The question here is which pressure brings the change in volume per atom of Mg2Sn (antifluorite) to −7.00 %, within 0.40 %. I ran WC in SIESTA to find it. The available runs cover 2, 4, 6 and 8 GPa and nothing in between.

My first calculation is at 2 GPa. It gives −3.75 %. My first run used a setting at one end of the available range, and the value came out too high. That left only the settings on one side. I ran 6 GPa next, and it gave −9.74 %. Drawing a straight line through the last two results puts the target at about 4.2 GPa. At 4 GPa, the nearest setting I can use, the result is −7.06 %. That is within the tolerance, so I ended the search here after three runs.